Our aim is to find the shear strain between [110] and [001] at which SiGe (zinc blende) has a mean nearest-neighbour distance of 2.413 Å, within 0.001 Å. To this end we carry out a series of PET-OMat-S calculations in UPET. In answering this, we are restricted to the settings at which a run can be made, namely 0, +1.12, +2.25 and +3.38 %.

We begin at 0 %, where the calculation yields 2.425 Å. The first run was made at one end of the range of settings, and its value came out too high. Only settings on one side of it are left to try, so we turn next to +1.12 %, which gives 2.419 Å. By a linear estimate from the last two runs, the target should lie at about +2.2 %. The run at +2.25 %, the nearest setting available, gives 2.412 Å. This meets the target of 2.413 Å within the tolerance, which brings the search to an end.